Question: at which pressure does the lattice parameter a of Ge2Sn4Te3Se3 (P2/m) reach 7.112 Å, within 0.030 Å? The answer is obtained from PBEsol calculations in GPAW. Calculations are available only at 0, 2, 4 and 8 GPa.

Run 1: 0 GPa, result 7.327 Å. It is known that pressure usually shortens the lattice parameters. As the value so far is too high, the search continued with 2 GPa. The result was 7.244 Å. A straight line through the last two results puts the target near 5.2 GPa. At 4 GPa, the nearest setting available, the value is 7.170 Å. The target has not yet been reached in this direction. At 8 GPa, further on, the value is 7.045 Å. Between the adjacent settings 4 GPa and 8 GPa the result passes the target 7.112 Å, but neither value is within the tolerance. The nearest result belongs to 4 GPa and is 7.170 Å. Interpolating linearly, the target would be reached at about 5.9 GPa.